Calculations with mBJ in VASP are used to find which of 15 crystals of space group I4_1/amd has a band gap of 2.229 eV. Candidates are taken one by one, and a deviation of up to 0.200 eV is accepted. Before these calculations, the structures had been relaxed with r2SCAN. The mean atomic mass is already known for every candidate:

| candidate | mean atomic mass (u) |
|---|---|
| CaCu2O2 | 39.8 |
| MgCr2O4 | 27.5 |
| ScPO4 | 23.3 |
| CaZnO2 | 34.4 |
| SrCu2O2 | 49.3 |
| LuVSe4 | 90.3 |
| HfO2 | 70.2 |
| MgHfN2 | 57.7 |
| HfZnN2 | 68.0 |
| NaBiO2 | 66.0 |
| NaBiS2 | 74.0 |
| LuVS4 | 59.0 |
| LiScO2 | 21.0 |
| ZrO2 | 41.1 |
| LiAlO2 | 16.5 |

The search relies on a trend seen in earlier results for crystals of space group I4_1/amd. Those with a higher mean atomic mass mostly have a smaller band gap.

For a start, CaZnO2 is taken. Its band gap is 4.290 eV.

That is too high, so the next candidate has a higher mean atomic mass: MgHfN2, with 57.7 u. It gives 2.008 eV.

Too low. The search moves to a lower mean atomic mass and takes SrCu2O2 (49.3 u). Its result is 2.154 eV.

That settles it: this is the crystal that was looked for.